Matching the band gap of BaMoO4 (I4_1/a) to a target through the pressure

Question: which pressure gives BaMoO4 (I4_1/a) a band gap of 5.722 eV, to within 0.007 eV? Runs with GPAW at the HSE06@PBE level settle it. The geometries come from an earlier PBEsol relaxation. Runs are available only at 0, 3, 6 and 12 GPa.

First result: 5.827 eV, at 3 GPa.

This exceeds the target, but a single run cannot show the direction. At 12 GPa, the second run yields 5.720 eV.

The target, 5.722 eV, is met within tolerance, and the search ends.